Electron affinity of AlN (wurtzite) as a function of thickness of a film with (10-10) faces

The thickness of a film with (10-10) faces at which the electron affinity of AlN (wurtzite) reaches 2.493 eV, within 0.009 eV, is sought by calculations with HSE06+D3(BJ)-ATM in the unnamed plane-wave code. The geometries used here were obtained from an earlier relaxation with PBEsol. Runs are possible only at the following settings: 8.1, 10.8, 13.5 and 16.2 Å.

The first run, at 16.2 Å, gives 2.397 eV. The first run was made at one end of the available settings, and its value was too low. Only settings on one side remain, so 13.5 Å was run next. It gave 2.429 eV. The last step went the right way but not far enough, so 8.1 Å, further on, is run next. It gives 2.584 eV. The target is enclosed by the runs at 8.1 Å and 13.5 Å, so 10.8 Å is calculated next and gives 2.488 eV. This is within the tolerance, and the search ends after four runs.